We have 13 crystals that contain phosphorus and want one whose elastic constant C33 is 95.48 GPa, plus or minus 7.00 GPa. One candidate at a time, we calculate it with GFN1-xTB in tblite.

The table below lists the volume per atom for every candidate, taken from earlier calculations.

| candidate | volume per atom (Å³) |
|---|---|
| Al4As3P (R3m) | 21.6 |
| Al5As3P2 (R3m) | 21.5 |
| Al4Ga3As3P4 (R3m) | 22.0 |
| Al3In3AsP5 (P3m1) | 23.9 |
| Ga4SbAs2P (P3m1) | 24.8 |
| In2AsP (P-4m2) | 27.2 |
| In7As3P4 (R3m) | 27.1 |
| Al5AsP4 (R3m) | 21.5 |
| B4SbAs2P (P-42m) | 13.6 |
| In4BiAsP2 (R3m) | 30.2 |
| Al2In3P5 (R3m) | 24.4 |
| AlB5As2P4 (P3m1) | 13.9 |
| AlGa2As2P (I-4m2) | 22.7 |

The choice is guided by earlier results for crystals that contain phosphorus, in which a larger volume per atom mostly came with a lower elastic constant C33.

Let's begin with B4SbAs2P. Its elastic constant C33 is 262.69 GPa. Since that's too high, we look for a larger volume per atom. For Ga4SbAs2P the volume per atom is 24.8 Å³, and the result is 126.15 GPa. If we draw a straight line through the last two points, the target sits at a volume per atom near 27.3 Å³. The closest remaining candidate is In2AsP, at 27.2 Å³, which gives 77.10 GPa. The linear estimate says a volume per atom of about 26.3 Å³. The best match left is In7As3P4, with 27.1 Å³, and it comes out at 97.21 GPa. That is within the tolerance, so this crystal is the one we were looking for, found after four runs.